Calculations with EAM, performed in LAMMPS, are used to determine the biaxial strain in the (001) plane at which Al (fcc) attains an in-plane stress of −0.8 GPa, within 0.2 GPa. Calculations can be carried out only at the following settings: -1.5, -0.75, +0.75 and +1.5 %.

At +0.75 %, the first run yields 0.8 GPa.

At this stage the result was too high. It is known that more stretching needs more tensile stress. Accordingly, the search moved to −1.5 %, where the calculated value was −1.7 GPa.

The straight line through the two most recent points crosses the target at about −0.69 %. A run at −0.75 %, the nearest available setting, gives −0.8 GPa.

This satisfies the tolerance. In total the search comprised three runs.